Finding a crystal with a wanted formation energy among crystals that contain cadmium

Among 15 crystals that contain cadmium, I looked for one with a formation energy of -0.64 eV/atom, within 0.09 eV/atom, calculating the formation energy with LDA in SIESTA for one candidate at a time. For each candidate, the mean nearest-neighbour distance has been calculated previously and is given in the following table.

| candidate | mean nearest-neighbour distance (Å) |
|---|---|
| Zn3CdO4 (Pm-3m) | 2.18 |
| CdAgSb (half-Heusler) | 2.80 |
| CdHgSeS (P3m1) | 2.55 |
| In2Cd3SnO8 (Cm) | 2.10 |
| Be3CdO4 (Pm) | 1.65 |
| ZnCd3Pt3Sn (Pmm2) | 2.77 |
| ZnCd2Hg2S5 (Imm2) | 2.45 |
| Mg3CdTe2SeS (Pmm2) | 2.58 |
| Cd2PI (P3m1) | 2.57 |
| Cd4Te2SeS (P4/mmm) | 2.87 |
| Ga2CdO4 (spinel) | 2.02 |
| Cd4HgS5 (Imm2) | 2.49 |
| Cd2HgF6 (C2/m) | 2.30 |
| CdSnAsP (R3m) | 2.52 |
| ZrCdO3 (R3c) | 2.07 |

To choose the next candidate, I relied on earlier results for crystals that contain cadmium: those with a larger mean nearest-neighbour distance mostly show a higher formation energy.

1. The first calculation, for CdAgSb, gave 0.05 eV/atom.
2. The result being too high, the next candidate was CdHgSeS, which has a smaller mean nearest-neighbour distance (2.55 Å). It gave -0.44 eV/atom.
3. From a linear estimate through the last two results, a mean nearest-neighbour distance of about 2.45 Å would be needed. The nearest candidate left was ZnCd2Hg2S5, at 2.45 Å, giving -0.59 eV/atom.

This is the crystal sought. The search took three runs in total.